Tuning the minimum direct gap of W3MoS8 (Pmm2) by biaxial strain in the (010) plane

We search for the biaxial strain in the (010) plane that brings the minimum direct gap of W3MoS8 (Pmm2) to 1.39 eV. The tolerance is 0.02 eV. All runs use LDA in SIESTA. Runs are possible only at -3.6, -2.4, -1.2 and 0 %.

The search begins with a run at -3.6 %, which gives 1.13 eV. The first run sat at the edge of the available settings. Its value came out too low. All remaining candidates lie on one side, and -1.2 % is next. It yields 1.33 eV. By a linear estimate, the target lies at about -0.5 %. The next run is at 0 %, the nearest available setting. It yields 1.42 eV. No setting meets the target. The results for the neighbours -1.2 % and 0 % bracket 1.39 eV, but both miss the tolerance. The nearest is 0 %, at 1.42 eV. Linear interpolation puts the target near -0.4 %.